The task is to find the biaxial strain in the (0001) plane at which MoSe2 (P6_3/mmc) has a band gap of 1.04 eV, within 0.01 eV. Calculations with G0W0@PBE in VASP provide the answer. The crystal structures were relaxed with PBE+D3(BJ) before these calculations. For this task, you pick your runs from -2, -1, 0, +1 and +2 % and from nothing else.

A first calculation at 0 % gives 1.08 eV. Too high, and with only one point you cannot tell the direction. The next run, at -1 %, gives 1.12 eV.

From a linear estimate, the target lies at about +1.0 %. You run the nearest setting, +1 %, which gives 1.06 eV. Drawing a straight line through the last two results puts the target near +1.7 %. The run at +2 %, the nearest setting, gives 1.04 eV. The value is within the tolerance, and the search ends after four runs.

The table below lists every run described above, in the order in which they were made.

| strain (%) | band gap (eV) |
|---|---|
| 0 | 1.08 |
| -1 | 1.12 |
| 1 | 1.06 |
| 2 | 1.04 |